Our task is to locate the pressure that brings the volume per atom of LiH (rock salt) to 7.3 Å³, within 0.1 Å³, by means of PBE calculations in CP2K 2026.2. Only the settings 0, 5, 10 and 20 GPa may be used for runs. Intermediate values are not accessible.

Starting at 0 GPa, we obtain 8.2 Å³. As the value found so far is too high and pressure lowers the volume per atom, the search continues with 5 GPa. The result at this setting is 7.3 Å³. This value is close enough to 7.3 Å³, and the search is complete after two runs.